Using VASP with PBEsol, we determined which biaxial strain in the (001) plane brings the in-plane stress of MnCoNiPd (Pmmm) to 1.59 GPa, allowing a deviation of 0.20 GPa. Runs are available at -1, -0.5, +0.5 and +1 % and at no other settings.

Starting at +1 %, we obtain 2.18 GPa. The value obtained so far is too high. Since more stretching needs more tensile stress, the next run was made at −0.5 %, which gives −1.15 GPa. A straight line through the last two runs reaches the target at about +0.73 %. The nearest available setting is +0.5 %, which gives 1.12 GPa. The search ends without a setting inside the tolerance. The results for +0.5 % and +1 %, which are neighbours in the list of available settings, bracket the target of 1.59 GPa. The nearer result is that for +0.5 %, namely 1.12 GPa, and a straight line between the two would meet the target at about +0.72 %.